Target: a minimum direct gap of 2.15 eV (tolerance 0.02 eV) for ZnTe (zinc blende), to be reached by adjusting the biaxial strain in the (001) plane. Method HSE06@PBE, code GPAW 26.7.0. Geometries were taken from a prior relaxation with PBEsol. Calculations are limited to 0, +0.75, +1.5 and +2.25 %.

At +2.25 %, the result is 1.97 eV. The value from the first run, taken at a range limit, is under the target. The search continues on the one open side with +0.75 %, which gives 2.12 eV. The direction was right, but the step was too short. Continuing to 0 % gives 2.20 eV. 0 % and +0.75 % are adjacent and their results straddle 2.15 eV. Neither is close enough. +0.75 % gives the smaller deviation, with 2.12 eV. On a straight line, 2.15 eV would be reached at about +0.47 %.

The runs are summarized below in the order in which they were performed.

```json
[
  {"strain (%)": 2.25, "minimum direct gap (eV)": 1.97},
  {"strain (%)": 0.75, "minimum direct gap (eV)": 2.12},
  {"strain (%)": 0, "minimum direct gap (eV)": 2.20}
]
```